Biaxial strain in the (100) plane needed for a given strain normal to the plane in SiGeO4 (P-42_1m)

At what biaxial strain in the (100) plane is the strain normal to the plane of SiGeO4 (P-42_1m) equal to 1.4 %, within 0.2 %? PBEsol calculations in GPAW give the answer. Runs are possible only at the following settings: -2.4, -1.2, +1.2 and +2.4 %.

First run: +2.4 %, result −2.4 %. The value so far is too low. Since a crystal that is stretched in a plane usually gets thinner across it, the next setting is +1.2 %. It gives −1.2 %. The last two results, joined by a straight line, hit the target at about −1.4 %. A run at −1.2 %, the nearest setting, gives 1.3 %. This meets the target of 1.4 % within the tolerance, and the search ends after three runs.